### Protocol: the strain along [100] under uniaxial stress needed for a target band gap of SiGe3Sn2N8 (Pm)

The question is at which strain along [100] under uniaxial stress the band gap of SiGe3Sn2N8 (Pm) reaches 2.693 eV, within 0.010 eV. I answer it with HSE06@PBE calculations in GPAW. The crystal structures were relaxed beforehand with PBEsol. The set of settings I can compute is fixed to 0, +1, +2 and +3 %, and no other setting can be checked.

The first run, at 0 %, gives 2.824 eV.
+2 % is my second choice: the first run sat at one end of the available settings and returned a value that was too high, so the remaining options all lie on one side. The run with +2 % gives 2.724 eV.
Drawing a straight line through the last two runs puts the target at roughly +2.6 %. I take +3 %, the nearest available, and get 2.658 eV.
I stop here with no setting inside the tolerance. The results for the adjacent settings +2 % and +3 % lie on either side of 2.693 eV. Of these, +2 % comes closer, at 2.724 eV. Interpolating linearly between them, I would expect the target at about +2.5 %.